Selection of a crystal by transverse speed of sound from crystals that contain indium

Among 12 crystals that contain indium, one with a transverse speed of sound of 2.051 km/s, within 0.050 km/s, was sought. Candidates were calculated one after another with MACE-MPA-0 in MACE.

The table below gives the known mean atomic mass of every candidate.

```
candidate    structure  mean atomic mass (u)
ScInCu2O4         P2/m                    44
ScIn3       Cu3Au type                    97
La2ScInO6           R3                    53
In3AgAu             C2                   130
GaIn3Sb3P         Amm2                   101
Al3In3AsP5        Pmm2                    55
InTlB2O6           R-3                    44
InFeBi2O6           R3                    68
InAlSb2           P3m1                    96
ScGaInN3            Cm                    45
ScInSiSnO7          P1                    38
Ga3InAsN3         Amm2                    55
```

For crystals that contain indium, earlier results indicated that the transverse speed of sound was mostly lower when the mean atomic mass was higher. Candidates were picked on that basis. The search began with InFeBi2O6, which gave 2.151 km/s. Above target, so the search moved to a higher mean atomic mass: InAlSb2 (96 u) gave 2.040 km/s. This crystal met the target, so the search stopped here.